**Finding the strain along [100] under uniaxial stress that gives HfTiSi2S8 (I-4m2) the wanted minimum direct gap**

The goal is a minimum direct gap of 2.82 eV for HfTiSi2S8 (I-4m2), with a tolerance of 0.01 eV, and the setting we vary is the strain along [100] under uniaxial stress. Each run is a PBE0 calculation in the unnamed code. We took the structures as relaxed with r2SCAN and then ran the calculations on them. Runs exist for -2.25, -1.5, -0.75 and 0 %. Those are the only settings we can pick from.

The first run, at −0.75 %, gives 2.76 eV. That's too low, but one run doesn't tell us which way to go, so we try −1.5 % next. It gives 2.79 eV. A linear estimate from the last two points puts the target near −2.25 %. So we go to −2.25 %, the closest available setting, and get 2.82 eV. Since this is within the tolerance of the target value, there is no need for another run.